### Adjustment of biaxial strain in the (001) plane to set the band gap of TlClO4 (F-43m)

This section finds, by HSE06 calculations in VASP 6.6.1, the biaxial strain in the (001) plane at which the band gap of TlClO4 (F-43m) comes within 0.01 eV of 6.21 eV. All structures had been relaxed with PBE before these calculations. Calculations are available only at -1.5, 0, +1.5 and +3 %.

The search begins at 0 % with a result of 6.29 eV. The result lies above the target. To find out which way the value moves, a run at +1.5 % is made, giving 6.25 eV. The straight line through the previous two results meets the target at roughly +3.0 %, so the next run is at +3 %, the closest setting available. It gives 6.21 eV. The deviation from the target 6.21 eV is within the tolerance, so the search stops here.